The search seeks, among 13 crystals that contain titanium, one with a formation energy of −0.822 eV/atom to within 0.050 eV/atom, calculating each candidate in turn with r2SCAN+SOC in the unnamed plane-wave code. Earlier calculations give the following volumes per atom for the candidates.

| candidate | structure | volume per atom (Å³) |
|---|---|---|
| Ti3MoSi2 | Fmm2 | 15.04 |
| Ti3Al2RuN2 | P3m1 | 13.08 |
| Ti2Ta | Cmcm | 17.55 |
| TiTa3Si2 | Fmm2 | 15.82 |
| Ti3N2 | R-3m | 11.15 |
| TiAl2 | I4/mmm | 15.99 |
| TiNb2Si6 | C222 | 14.37 |
| TiNb3N4 | Pmm2 | 10.37 |
| TiAl2Ru3 | P4/mmm | 13.67 |
| Ti3In | P4/mmm | 18.13 |
| Ti3Zn2W | P4/mmm | 15.62 |
| Hf2TiC3 | I4/mmm | 11.76 |
| TiW2N3 | I4/mmm | 10.23 |

The choice is guided by earlier results for crystals that contain titanium, in which the formation energy is mostly higher where the volume per atom is larger.

1. Calculation begins with Ti3In, whose formation energy is −0.139 eV/atom.
2. Too high, so the search turns to a smaller volume per atom, choosing TiNb2Si6 (14.37 Å³), which gives −0.542 eV/atom.
3. A straight line through the last two results puts the target at a volume per atom of about 11.76 Å³. Of those left, Hf2TiC3 comes nearest (11.76 Å³) and gives −1.060 eV/atom.
4. From the last two results, a linear estimate gives a volume per atom of about 12.96 Å³. The closest candidate left is Ti3Al2RuN2 (13.08 Å³), which gives −0.924 eV/atom.
5. The last two results, joined by a straight line, point to a volume per atom near 14.07 Å³. Among those left, TiAl2Ru3 at 13.67 Å³ is closest, and it gives −0.789 eV/atom.

This crystal is therefore the one sought, and the search ends.